## The thickness of a film with (11-20) faces at which MgTe (wurtzite) reaches a chosen minimum direct gap

Using LDA in GPAW 26.7.0 with local orbitals, I searched for the thickness of a film with (11-20) faces at which the minimum direct gap of MgTe (wurtzite) equals 2.41 eV, within a tolerance of 0.03 eV. Before these calculations, the structures were relaxed with PBE. Runs are possible only at the following settings: 4.6, 6.9, 9.2 and 11.5 Å.

At 4.6 Å, the first calculation gave 3.08 eV. With the extreme setting of the first run giving too high a result, every remaining candidate lay on a single side of it. Of these, 9.2 Å was tried next, and the calculation returned 2.50 eV.

The value moved toward the target without reaching it. Continuing in the same direction, the run at 11.5 Å gave 2.40 eV. With this result the target is met within the tolerance, after three runs.